### Adjustment of pressure to meet a volume per atom specification for TaCo2Ir (P4/mmm)

Target: a volume per atom of 12.54 Å³ for TaCo2Ir (P4/mmm), within 0.03 Å³. The setting varied is pressure, and the volume per atom is calculated with PBEsol using GPAW 26.7.0. Only the following settings can be checked: 0, 5, 10 and 15 GPa.

A first calculation at 0 GPa returns 12.73 Å³.

At this stage the value is too high. Given that pressure lowers the volume per atom, 5 GPa is the setting to try. It returns 12.53 Å³. This lies within tolerance of the target of 12.54 Å³, and the search ends after two runs.